## In search of the right thickness of a film with (10-10) faces: the mean nearest-neighbour distance of K3I2Br (P-3m1)

The aim here is to find the thickness of a film with (10-10) faces at which K3I2Br (P-3m1) attains a mean nearest-neighbour distance of 3.30 Å, to within 0.01 Å. The answer comes from calculations with PBE, run in Quantum ESPRESSO. Within this study, a crystal can be computed at 4.3, 8.6, 12.9 and 17.2 Å only.

The search begins at 12.9 Å, where the result is 3.33 Å.
Too high, then, though one run cannot tell which way to adjust. A second run at 17.2 Å produces 3.37 Å.
That moved away from the target. The search therefore turns to the opposite side, at 8.6 Å, which yields 3.30 Å.
The value is acceptably close to 3.30 Å, and no further runs are required.